**Looking through crystals that contain silicon for a set value of minimum direct gap**

This search goes through 11 crystals that contain silicon one at a time, calculating the minimum direct gap with PBE in Quantum ESPRESSO, until one reaches 0.922 eV within 0.200 eV. The crystal structures had been relaxed beforehand with PBEsol. Below, for each candidate, is its mean atomic mass, which is known beforehand.

| candidate | structure | mean atomic mass (u) |
|---|---|---|
| CsAlSiO4 | Pna2_1 | 36.00 |
| Zn2SiO4 | spinel | 31.83 |
| Si3GeO8 | P321 | 23.74 |
| HfSiC2 | P3m1 | 57.65 |
| SiO2 | P2_1 | 20.03 |
| Si3Ge5 | P3m1 | 55.93 |
| LaYSi2O7 | C2 | 36.00 |
| Si2Ge3SnN8 | C2 | 36.06 |
| HfSiO4 | Cmmm | 45.10 |
| ScAlSi2O7 | C2 | 21.83 |
| Si7Ge | I-42m | 33.65 |

The choice is steered by earlier results for crystals that contain silicon, in which mean atomic mass and minimum direct gap mostly move in opposite directions, a higher mean atomic mass going with a smaller minimum direct gap.

Starting with LaYSi2O7: 4.929 eV. As the result is above the target, the next candidate should have a higher mean atomic mass. HfSiC2, at 57.65 u, comes out at 0.824 eV. This is the crystal we were looking for, so the search stops here.